## Finding the pressure that gives AlP (zinc blende) a chosen lattice parameter a

Here we look for the pressure at which the lattice parameter a of AlP (zinc blende) equals 5.44 Å, within 0.01 Å, based on PBEsol calculations in VASP 6.6.1. Runs are available only at the following settings: 0, 1.5, 3 and 6 GPa.

The first calculation is done at 3 GPa and comes out at 5.41 Å.

Going to 1.5 GPa is the natural next step, because the value is too low and pressure usually shortens the lattice parameters. The run at 1.5 GPa gives 5.44 Å. That is within the tolerance, so the search ends here.